The task is to find which of 11 crystals of space group R-3m has a minimum direct gap of 6.4 eV, within 0.3 eV. The minimum direct gap is calculated for one candidate at a time with HSE06@PBE in GPAW. Before these calculations, all structures had been relaxed with PBE. The mean atomic mass of each candidate is already known and is listed below.

| candidate | mean atomic mass (u) |
|---|---|
| BaSrF4 | 50.2 |
| MgZrN2 | 35.9 |
| Mg2PBr | 39.9 |
| Zr5SiN8 | 42.6 |
| LiAlF4 | 18.3 |
| NaLiP2F12 | 20.0 |
| NaInF4 | 35.6 |
| CsAgF2 | 69.7 |
| NaLiAs2F12 | 25.5 |
| LiHF2 | 11.5 |
| NaLiSb2F12 | 31.3 |

In crystals of space group R-3m, the minimum direct gap is mostly smaller when the mean atomic mass is higher, as earlier results show. The search uses this trend to pick candidates.

Calculation of NaLiP2F12 comes first and gives 9.6 eV. Too high. The next candidate, MgZrN2, has a higher mean atomic mass of 35.9 u and gives 3.3 eV. A straight line through the last two results puts the target at a mean atomic mass of about 28.1 u. Of the remaining candidates, NaLiAs2F12 comes nearest, at 25.5 u, and gives 7.3 eV. Linear estimate from the last two results: a mean atomic mass of about 27.8 u. Nearest candidate left: NaLiSb2F12, with 31.3 u, giving 7.2 eV. The result is too high, so the next candidate has a higher mean atomic mass: NaInF4, with 35.6 u. It gives 6.3 eV. That is within the tolerance, which ends the search with this crystal.